Calculations with PBE in Quantum ESPRESSO 7.5 were used to find the pressure at which the volume per atom of HfPbSO2 (P4/mmm) came to 16.2 Å³, to within 0.1 Å³. Runs were available for 0, 3, 6, 9 and 12 GPa, and only for these.

The search began at 0 GPa, which gave 17.7 Å³. The value so far was too high. Because pressure lowers the volume per atom, the next run used 3 GPa, which gave 17.3 Å³. From the last two runs, a linear estimate placed the target near 11.3 GPa. Since 12 GPa was the closest available setting, it was used, giving 16.2 Å³. This was within the tolerance, and the search ended after three runs.

The runs described above are listed below in the order in which they were carried out.

```json
[
  {"pressure (GPa)": 0, "volume per atom (Å³)": 17.7},
  {"pressure (GPa)": 3, "volume per atom (Å³)": 17.3},
  {"pressure (GPa)": 12, "volume per atom (Å³)": 16.2}
]
```